## Selection by formation energy within crystals of three elements

A search was undertaken among 11 crystals of three elements for a formation energy of −1.38 eV/atom, within 0.09 eV/atom. Candidates are treated individually, with PBE in VASP. Each candidate's mean atomic mass, known beforehand, is given in the following table.

```
candidate  structure  mean atomic mass (u)
Mg5CdO6         C2/m                  27.5
Ni4PtSi3          R3                  64.3
CaAl2S4       spinel                  31.8
Zn2Co3C       P4_332                  53.3
Al2SbP           R3m                  51.7
V2RhB2          Pnnm                  45.3
Re2SiGe         P2_1                 118.3
TiTaN2           P-6                  64.2
Al3InN4        P-43m                  31.5
TiWO5         Pmc2_1                  44.5
MgNi2O4       I4_1/a                  29.4
```

The choice among the candidates draws on earlier results for crystals of three elements, in which those with a higher mean atomic mass mostly also have a higher formation energy. The first candidate is Al3InN4, whose formation energy comes out as −0.96 eV/atom. Because the result is too high, a candidate with a lower mean atomic mass followed, namely Mg5CdO6 with 27.5 u. The calculated value is −2.39 eV/atom. As the value is too low, the search moved to a higher mean atomic mass, taking MgNi2O4 (29.4 u). The outcome was −1.34 eV/atom. As this agrees with the target of −1.38 eV/atom, the crystal in question is the one sought, found after three runs.